Selecting from crystals of space group P-6m2 that contain nitrogen by density of states near the Fermi level

Among 8 crystals of space group P-6m2 that contain nitrogen, one with a density of states near the Fermi level of 0.44 states/eV per atom (tolerance 0.02 states/eV per atom) is sought. Candidates are calculated one after the other with r2SCAN+rVV10 in VASP. The crystal structures used here had been relaxed beforehand with PBE+D3(BJ).

The mean atomic mass of each candidate is already known and is listed in the following table.

```
candidate  mean atomic mass (u)
AlPN2                      21.5
AlP3N4                     22.0
NbMoI2N2                   78.4
WMoN2Cl2                   63.1
NbMoBr2N2                  62.8
InB3N4                     25.4
TaMoN2Cl2                  62.6
WMoI2N2                    93.6
```

The choice of candidates is guided by earlier results for crystals of space group P-6m2 that contain nitrogen, in which a higher mean atomic mass mostly came with a higher density of states near the Fermi level.

For NbMoI2N2, the first crystal calculated, the result is 0.64 states/eV per atom. Since the value is too high, the next candidate is TaMoN2Cl2, with a lower mean atomic mass of 62.6 u. Its result is 0.46 states/eV per atom. This crystal therefore meets the requirement, which completes the search.